Crystals of three elements: looking for a chosen density

The question now is which of 11 crystals of three elements has a density of 9.02 g/cm³, to within 0.20 g/cm³. I calculate the density with MACE-MPA-0 in MACE, one candidate at a time. What I have to start with is the mean atomic mass of each candidate, listed below.

```
candidate  structure  mean atomic mass (u)
CoAgSn2        P-3m1                101.06
VCdO3           Cmmm                 42.27
In7As2P5         R3m                 79.18
YMn6Sn6       P6/mmm                 86.98
Ni8Si3Ge        Imm2                 52.20
CoNi2Cu         P3m1                 59.97
BeGa2O4       P2_1/m                 30.35
Ti2RuC      P6_3/mmc                 52.20
ZrNbC2          R-3m                 52.04
HfTiC           Cmmm                 79.46
RuSnAs2          R3m                 92.41
```

Among crystals of three elements, a higher mean atomic mass has mostly gone with a higher density in earlier results, so I let that steer the search.

The first candidate is Ni8Si3Ge. It gives 7.73 g/cm³. Too low, then. I move to CoNi2Cu, whose mean atomic mass is higher at 59.97 u, and get 8.95 g/cm³. This is near enough to 9.02 g/cm³, and I take this crystal as the one sought.